Using evGW0@PBEsol in VASP 6.6.1, we calculate the band gap of 12 crystals that contain silicon one at a time until one reaches 4.171 eV, within 0.200 eV. The geometries were taken from an earlier relaxation with r2SCAN, a method different from the one used here. What we know beforehand is the mean atomic mass of every candidate, listed here:

```
candidate           mean atomic mass (u)
Ga4SiGeSe2 (I-4)                      67
ZnGa2SiN4 (I-42m)                     36
AgSiBO4 (I-4)                         30
Si2GeSnO8 (Pm)                        31
ZrSi2GeO8 (Pm)                        29
TiSi2GeO8 (Pm)                        25
SiGe (zinc blende)                    50
HfSi2GeO8 (Pm)                        36
Ga2SiSe (I-42d)                       62
SiGe (P-6m2)                          50
Si2GeSn3N8 (Cm)                       43
SiGe (Pmma)                           50
```

Earlier results for crystals that contain silicon show that those with a higher mean atomic mass mostly have a smaller band gap, and we use this to guide the choice of the next candidate.

Beginning with SiGe (Pmma), we find a band gap of 0.888 eV. That is too low, so the next candidate should have a lower mean atomic mass: TiSi2GeO8, with 25 u, which gives 4.075 eV. This crystal satisfies the target of 4.171 eV, which ends the search.